r2SCAN calculations in the unnamed plane-wave code are used to find the pressure at which ZnTe (zinc blende) has a density of 5.50 g/cm³, to within 0.05 g/cm³. Calculations can be done at -1, 0, 3, 7, 15, 30, 50, 75 and 100 GPa only.

First run at 0 GPa: 5.61 g/cm³.

Current value: too high. It is known that pressure raises the density. This points to -1 GPa as the next setting, and it gives 5.49 g/cm³.

This is within the tolerance, so the search ends.